### Screening films with (001) faces that contain nickel by density of states near the Fermi level

Which of 13 films with (001) faces that contain nickel has a density of states near the Fermi level of 1.053 states/eV per atom, within 0.050 states/eV per atom? The density of states near the Fermi level is calculated for one candidate at a time with PBEsol in the unnamed plane-wave code.

The following table gives the mean nearest-neighbour distance of the candidates, taken from earlier calculations.

```
candidate           crystal structure                     film  mean nearest-neighbour distance (Å)
FeNi(001)                        Pmma                    8.6 Å                                 2.42
Ni4PtSi5(001)                       –  14 Å, Pt at the surface                                 2.28
TiNiSi(001)                      Pnma                    3.5 Å                                 2.32
CoNi2PtSi2Ge2(001)                  –   9 Å, Pt at the surface                                 2.36
NiRhAs(001)                    P4/nmm                   12.2 Å                                 2.40
Ni3Sn4(001)                      C2/m                   10.0 Å                                 2.54
FeNi3Si4(001)                       –   9 Å, Fe at the surface                                 2.29
CoNi4Si5(001)                       –  14 Å, Co at the surface                                 2.25
NiPt3(001)                       C2/c                    8.9 Å                                 2.63
NiGe(001)                           –  12 Å, Ge at the surface                                 2.33
Co3Ni2Pt(001)                I4_1/amd                    5.3 Å                                 2.50
MnFeNi2(001)                        –   9 Å, Mn at the surface                                 2.44
TiNi2Si3(001)                       –   8 Å, Ti at the surface                                 2.28
```

Among films with (001) faces that contain nickel, a larger mean nearest-neighbour distance mostly goes with a higher density of states near the Fermi level, as earlier results show. We use this to choose among the candidates.

We start with Ni4PtSi5(001), which gives 0.333 states/eV per atom. The value is short of the target, so a crystal with a larger mean nearest-neighbour distance comes next. For MnFeNi2(001), with 2.44 Å, the result is 1.067 states/eV per atom. No further crystals need to be checked, because this result is within the tolerance. This crystal is the one that was looked for.